## Finding a target effective hole mass among crystals that contain gallium

The task is to find which of 9 crystals that contain gallium has an effective hole mass of 1.7 mₑ, within 0.1 mₑ. We calculate the effective hole mass for one candidate at a time with r2SCAN in VASP 6.6.1. Before running these calculations, we relaxed all structures with PBEsol.

Here are the band gaps of the candidates, all from earlier calculations.

| candidate | structure | band gap (eV) |
|---|---|---|
| AlGaInP3 | P3m1 | 1.6 |
| AlGa3Sb4 | R3m | 0.6 |
| ScGaInN3 | P3m1 | 2.1 |
| Li3AlGa2O6 | C2/m | 5.3 |
| Al5Ga2InAs6P2 | Pm | 1.6 |
| Al2Ga4SbAs5 | Cm | 0.6 |
| GaInS2 | Pmn2_1 | 1.6 |
| Ga2CS | R3m | 1.2 |
| AlGaAg2O4 | Pc | 0.9 |

Among crystals that contain gallium, a larger band gap mostly goes with a larger effective hole mass, according to earlier results. That helps us decide which candidate to try.

The search begins with Al2Ga4SbAs5. Its effective hole mass is 0.2 mₑ. Too low. We pick ScGaInN3, whose band gap is larger at 2.1 eV, and obtain 0.7 mₑ. A linear estimate from the last two results points to a band gap of roughly 5.1 eV. The closest candidate left is Li3AlGa2O6, at 5.3 eV, which gives 1.7 mₑ. This is the one we were looking for, found after three runs.